The question addressed here is what biaxial strain in the (0001) plane gives GaP (R-3m) a volume per atom of 20.96 Å³, allowing a deviation of 0.05 Å³. It is answered by calculations with PBE in CP2K. The available settings are limited to -1.5, -0.75, 0, +0.75 and +1.5 %.

Starting at 0 %, the calculation returns 21.12 Å³.

So far the value is too high. It is known that stretching a crystal usually gives it more volume. The search therefore continues with −0.75 %, and the result is 20.86 Å³. The target of 20.96 Å³ lies between the results for −0.75 % and 0 %, which are neighbouring settings, but neither result falls within the tolerance. The closer of the two is −0.75 %, with 20.86 Å³. Linear interpolation between the two results places the target at about −0.46 %.